Screening crystals of space group Cmc2_1 by volume per atom

Here the task is to find, among 11 crystals of space group Cmc2_1, a crystal with a volume per atom of 22.42 Å³, within 0.60 Å³. The volume per atom is calculated in the unnamed code with r2SCAN+D3(BJ)-ATM, candidate by candidate. For all candidates, the mean atomic mass is known beforehand. It is listed below.

| candidate | mean atomic mass (u) |
|---|---|
| BaZnF4 | 46.45 |
| Sr2ZnAsP | 69.30 |
| NaGe2N3 | 35.05 |
| MgZrTiO5 | 30.42 |
| HC2N3 | 11.18 |
| GaInTe3 | 113.47 |
| GaInS3 | 56.14 |
| GaInO3 | 46.51 |
| Al3As2P | 43.63 |
| K2S3 | 34.88 |
| Al3AsP2 | 36.30 |

Earlier results for crystals of space group Cmc2_1 show that those with a higher mean atomic mass mostly have a larger volume per atom. This relation guides the choice among the candidates. GaInO3 is taken first, with a result of 12.39 Å³. Since the value is too low, Sr2ZnAsP is chosen next for its higher mean atomic mass of 69.30 u. It yields 25.85 Å³. A straight line through the last two results suggests a mean atomic mass near 63.49 u. GaInS3, at 56.14 u, is the nearest remaining candidate and yields 22.42 Å³. This crystal is therefore the one sought, and the search ends.